**Selection of films with (10-10) faces with a given maximum atomic spin moment**

This section looks for a maximum atomic spin moment of 3.15 μB, to within 0.10 μB, among 9 films with (10-10) faces. The maximum atomic spin moment of each candidate is computed separately with PBEsol in SIESTA. The geometries were taken from an earlier relaxation with PBE. The table below lists the density of states near the Fermi level of each candidate from earlier calculations.

| candidate | crystal structure | film | DOS within 0.2 eV of the Fermi level (states/eV per atom) |
|---|---|---|---|
| NiAu(10-10) | R-3m | 6.5 Å | 1.60 |
| Co2Rh(10-10) | CdI2 type | 6.8 Å | 1.38 |
| Zr2VN3(10-10) | – | 8 Å, V at the surface | 0.61 |
| Co2Pd(10-10) | P6_3/mmc | 14.5 Å | 1.31 |
| CrSb(10-10) | NiAs type | 10.4 Å | 0.43 |
| CoRu(10-10) | P-3m1 | 6.9 Å | 1.34 |
| NbMnAs2(10-10) | P-3m1 | 9.3 Å | 0.73 |
| CoRh(10-10) | R-3m | 3.8 Å | 1.64 |
| MnCdTe2(10-10) | P-3m1 | 11.0 Å | 0.30 |

Since earlier results for films with (10-10) faces mostly pair a higher density of states near the Fermi level with a smaller maximum atomic spin moment, the candidates are chosen accordingly.

A first calculation for NiAu(10-10) gives 0.72 μB.

Being below the target, this calls for a lower density of states near the Fermi level. Zr2VN3(10-10), at 0.61 states/eV per atom, gives 1.01 μB.

Below the target, the search moves to a lower density of states near the Fermi level and takes MnCdTe2(10-10) (0.30 states/eV per atom). This gives 4.36 μB.

A straight line through the last two results puts the target at a density of states near the Fermi level of about 0.41 states/eV per atom. Of the remaining candidates, CrSb(10-10) comes nearest (0.43 states/eV per atom) and gives 3.22 μB.

This crystal satisfies the tolerance and is the one looked for, and the search concludes after four runs.